I wanted to find the strain along [1-100] under uniaxial stress at which WMo7N8 (P-6m2) has a mean nearest-neighbour distance of 2.1557 Å (tolerance 0.0006 Å), so I ran MACE 0.3.16 with MACE-MPA-0 at several settings. I can't choose the setting freely. The runs can be done at -3, -2, -1 and 0 % and at no other values.

My first run, at -3 %, gave 2.1474 Å.

The value so far was too low. Since stretching a crystal usually moves its atoms apart, I knew which side to go to, and the next run at -2 % gave 2.1516 Å.

A linear estimate from the two latest runs gives about -1.0 %. The nearest available setting is -1 %, and there the result was 2.1556 Å.

This meets the target of 2.1557 Å within the tolerance, and I ended the search after three runs.